At what pressure does the lattice parameter c of Zn2CdSe2S (P3m1) come to 9.81 Å, within 0.01 Å? To find out, we ran PBEsol calculations in the unnamed plane-wave code at several settings. Only the settings 0, 0.5, 1 and 1.5 GPa are available for runs, so the search is limited to these.

The search begins at 0 GPa, where the value is 9.88 Å.

Our current value is too high. Physics points the way here: pressure usually shortens the lattice parameters. Following that, we moved to 1 GPa and obtained 9.84 Å.

Fitting a straight line through the two most recent results gives about 1.75 GPa, and the nearest setting, 1.5 GPa, yields 9.81 Å.

The result is within the tolerance, which completes the search after three runs.